This section searches 10 sheets that contain iodine for one whose in-plane Young's modulus is 46.42 N/m, within 1.00 N/m. Each candidate is calculated in turn with r2SCAN in VASP.

For each candidate, the mean nearest-neighbour distance is already known from earlier calculations and is given below.

```
candidate  mean nearest-neighbour distance (Å)
BiSbI6                                   3.049
PbIF                                     2.829
Mg2IBr3                                  2.660
NbS2I2                                   2.488
BiTeI                                    3.126
PbI2                                     3.256
SbI3                                     3.040
BiI3                                     3.098
GeI2                                     3.015
BiIO                                     2.695
```

Since earlier results for sheets that contain iodine show that those with a larger mean nearest-neighbour distance mostly have a lower in-plane Young's modulus, the mean nearest-neighbour distance of each candidate offered a guide to where its in-plane Young's modulus would lie.

The search starts with BiIO, which gives an in-plane Young's modulus of 89.62 N/m. The result is too high. Turning to a larger mean nearest-neighbour distance, the next candidate is BiTeI (3.126 Å), which gives 27.89 N/m. According to a straight line through the last two results, a mean nearest-neighbour distance of about 2.997 Å should meet the target. The closest of the remaining crystals is GeI2, with 3.015 Å, which gives 25.47 N/m. Contrary to the rule of thumb, GeI2 lies further from the target, which shows that the mean nearest-neighbour distance alone does not decide the result. The search goes on. With the value too low, a candidate with a smaller mean nearest-neighbour distance follows. PbIF, whose mean nearest-neighbour distance is 2.829 Å, gives 46.72 N/m. With this, the search has found the crystal it was looking for after four runs.